## Among crystals of space group I2_12_12_1: finding a crystal with a given lattice parameter b

The task was to find a crystal with a lattice parameter b of 6.0848 Å, within 0.0600 Å, among 13 crystals of space group I2_12_12_1. Calculations used GFN1-xTB in tblite 0.8.0, one crystal after another. Each candidate came with a known mean atomic mass, shown below.

| candidate | mean atomic mass (u) |
|---|---|
| GeSn | 96 |
| Al4AsP3 | 34 |
| AlGa3As2P2 | 56 |
| SiC | 20 |
| In4AsP3 | 78 |
| Si3Ge4Sn | 62 |
| Al3InAs2P2 | 51 |
| AlGaAsP | 51 |
| AlIn3P4 | 62 |
| ScAlGa2P4 | 42 |
| SiGe2Sn | 73 |
| In4As3P | 89 |
| SiGe2SnC4 | 43 |

The choice followed earlier results for crystals of space group I2_12_12_1. In these, the lattice parameter b was mostly larger where the mean atomic mass was higher.

The search began with SiGe2Sn, which gave 5.9023 Å.

Below the target. A crystal with a higher mean atomic mass was needed. We took In4AsP3 (78 u), which gave 5.9948 Å.

A linear estimate placed the target at a mean atomic mass of about 83 u. Among the remaining crystals, In4As3P was closest at 89 u. It came out at 6.0439 Å.

This was the one. It met the target of 6.0848 Å, and the search ended after three runs.